Using HSE06 in the unnamed code, we look for the strain along [100] under uniaxial stress that brings the minimum direct gap of InAlN2 (P-4m2) to 2.17 eV, within 0.01 eV. Before any of this, the structures had been relaxed with a different method, r2SCAN. Keep in mind, though, that runs are possible at 0, +1, +2 and +3 % and nowhere in between.

The first run is at 0 %, and it comes out at 2.25 eV. The first run lay at the limit of the available settings, and its value is too high. Of the settings left, +1 % is taken next. The result is 2.21 eV.

The linear estimate from the last two runs is about +2.0 %. We take +2 %, as close as we can get, which gives 2.17 eV. That result is within the tolerance, and the search ends.